# Matching a target longitudinal speed of sound within crystals of space group R-3m

This search goes through 9 crystals of space group R-3m to find one with a longitudinal speed of sound of 5.93 km/s, within 0.20 km/s. The longitudinal speed of sound is calculated for one candidate at a time, using PBEsol in VASP 6.6.1.

Here are the candidates with their known mean atomic mass:

```json
[
  {"candidate": "MgZn3Ge2O8", "mean atomic mass (u)": 35.26},
  {"candidate": "AlAg", "mean atomic mass (u)": 67.43},
  {"candidate": "TiMo2B6", "mean atomic mass (u)": 33.85},
  {"candidate": "NaYS2", "mean atomic mass (u)": 44.00},
  {"candidate": "TlBiS2", "mean atomic mass (u)": 119.37},
  {"candidate": "LiTiS2", "mean atomic mass (u)": 29.73},
  {"candidate": "ZrMoSi2", "mean atomic mass (u)": 60.84},
  {"candidate": "Rb2MgC2O6", "mean atomic mass (u)": 28.66},
  {"candidate": "Bi4Te3", "mean atomic mass (u)": 174.10}
]
```

Among crystals of space group R-3m, a higher mean atomic mass has mostly gone together with a lower longitudinal speed of sound in earlier results, which helps guide the choice here.

Starting with TiMo2B6, we get 9.17 km/s. That is too high. The next candidate, AlAg, has a higher mean atomic mass (67.43 u) and gives 4.78 km/s. A straight line through the last two results puts the target at a mean atomic mass of about 58.63 u. Of the candidates left, ZrMoSi2 comes nearest (60.84 u), and it gives 5.91 km/s. So this crystal matches within the tolerance, and the search stops here.